Determination of the share of Sn replaced by Pb at which ThCoSn (P-62m) attains a prescribed lattice parameter a

This problem asks for the share of Sn replaced by Pb that brings the lattice parameter a of ThCoSn (P-62m) to 7.415 Å, within 0.008 Å. Each run is a PBEsol calculation in the unnamed code. The settings for which runs can be made are limited to 0, 33.3, 66.7 and 100 %. Values between or beyond these cannot be calculated.

At 66.7 %, the first calculation yields 7.359 Å.

The result lies below the target, and one run alone does not indicate the direction of change. A second run at 0 % gives 7.246 Å.

A straight line through the last two runs reaches the target at about 100 %. The nearest available setting is 100 %, which gives 7.413 Å.

The result agrees with the target of 7.415 Å within the tolerance, so the search is complete after three runs.